**How the lattice parameter c of InBPN (P3m1) responds to pressure**

We seek the pressure for which the lattice parameter c of InBPN (P3m1) equals 5.61 Å within 0.01 Å. The calculations are done with PBEsol using GPAW. Only the settings 0, 4, 8 and 12 GPa were available for the runs.

The first run, at 0 GPa, gives 5.67 Å. The result so far is too high. It is known that pressure usually shortens the lattice parameters. The next run therefore uses 4 GPa. It gives 5.63 Å. Moving further in the same direction, we run at 8 GPa. It returns 5.60 Å. This value meets the target of 5.61 Å within the tolerance. The search is complete.

All runs are collected in the following table. They appear in the order in which they were carried out.

```
pressure (GPa),c (Å)
0,5.67
4,5.63
8,5.60
```